Which of 11 crystals that contain lead has a volume per atom of 36.273 Å³, within 0.900 Å³? The volume per atom is calculated with PBE in CP2K 2026.2, one candidate at a time. Known mean atomic masses of the candidates:

| candidate | structure | mean atomic mass (u) |
|---|---|---|
| SrPb | P4/mmm | 147 |
| HfSiGePbO8 | P2 | 51 |
| KNaPbP2 | P-4m2 | 66 |
| Hf2TiSnPb4O12 | Imm2 | 77 |
| CaCu2PbSe4 | P4/mmm | 86 |
| Ge3Pb | R3m | 106 |
| Si2SnPbC2 | Cm | 68 |
| Ba2SnPbO6 | C2/m | 70 |
| SnPbSe2 | Pmm2 | 121 |
| BaSrPb2 | Amm2 | 160 |
| SnPbP2 | P2/c | 97 |

Among crystals that contain lead, earlier results show a common trend: the higher the mean atomic mass, the larger the volume per atom, in most cases. This trend directs the search.

The search begins with Hf2TiSnPb4O12, and the result is 14.087 Å³. The result is below the target. The next candidate should have a higher mean atomic mass, and BaSrPb2 (mean atomic mass 160 u) gives 40.656 Å³. A straight line through the last two results puts the target at a mean atomic mass of about 146 u. Of the remaining candidates, SrPb comes nearest (147 u) and gives 35.884 Å³. Since this value is within the tolerance of the target, the crystal is the one sought, found after three runs.